A crystal with a chosen formation energy from among crystals of space group R3

Using the unnamed code with PBE, we calculate the formation energy of 16 crystals of space group R3, one at a time, until one reaches -0.6242 eV/atom within 0.0900 eV/atom. From earlier calculations, the candidates have the following values of volume per atom.

```
candidate   volume per atom (Å³)
MgCdSn2O6                  12.55
MgTiGeSnO6                 12.14
Pd4SiGe3                   15.79
VCr2AlO6                    9.73
TiIn3O6                    12.80
Ni4Si3Ge                   11.97
Y2ScAlO6                   12.38
GdGa3O6                    11.17
ScAlGa2O6                  10.15
TiNi4Si3                   12.11
Na2TaNbS6                  21.87
ZnCuSn2O6                  11.82
AlGaIn2S6                  20.43
Ta3W4                      16.88
Ru4SiGe3                   14.30
LiTa2HO6                    9.88
```

Among crystals of space group R3, a larger volume per atom has mostly gone with a higher formation energy in earlier results. We use this to pick candidates. Y2ScAlO6 comes first, and its formation energy is -3.2844 eV/atom. The value is too low, and AlGaIn2S6, having a larger volume per atom of 20.43 Å³, is therefore examined. It gives -0.6444 eV/atom. This crystal fits the search, and no further candidates need to be checked.